The aim is to find the share of B replaced by Al that brings the mean nearest-neighbour distance of B6O (R-3m) to 2.1261 Å, within 0.0300 Å. This is done by a sequence of calculations with PBEsol in VASP 6.6.1. The settings open to calculation are restricted to 0, 16.7, 66.7, 83.3 and 100 %.

The starting point is 83.3 %, for which 1.9655 Å is found. The result lies below the target, and one run does not indicate the direction of change. A second run is therefore made at 16.7 %, giving 1.6431 Å. The last step went in the wrong direction, so the next run is made at 100 %, on the other side. It gives 2.1220 Å. This is within the tolerance, and the search ends.